Share of N replaced by P and the lattice parameter a of ZnCN2 (I-42d)

At which share of N replaced by P does the lattice parameter a of ZnCN2 (I-42d) reach 9.08 Å, within 0.08 Å? Calculations with PET-OMAD-S in UPET 0.3.1 answer this. We can compute results at 0, 12.5, 50 and 75 %, and at no other setting.

A first run at 0 % gives 8.76 Å.

The search started from an extreme setting. That run gave a value that was too low. All remaining settings therefore lie on one side. The next choice was 12.5 %, which gave 9.13 Å.

The result lies within the tolerance. No further runs are needed.

Interpolation between the runs puts an exact value of 9.08 Å near 10.8 %.